This study identifies, by calculation, the biaxial strain in the (10-10) plane required for the maximum zone-centre phonon frequency without LO shift of InN (wurtzite) to equal 560.10 cm⁻¹ within 1.00 cm⁻¹. All runs use PBE as implemented in VASP. The search is restricted to the discrete settings -3, -2, -1 and 0 %.

A first run is performed at 0 % and gives 538.92 cm⁻¹. The starting setting lay at the end of the available range and produced a value that was too low. Only settings on one side are thus admissible, and -1 %, tested next, gives 547.17 cm⁻¹. The last two runs, joined by a straight line, indicate a setting of about -2.6 %. The nearest available choice is -3 %, returning 559.83 cm⁻¹. Agreement with 560.10 cm⁻¹ is thus achieved within the tolerance, concluding the search after three runs.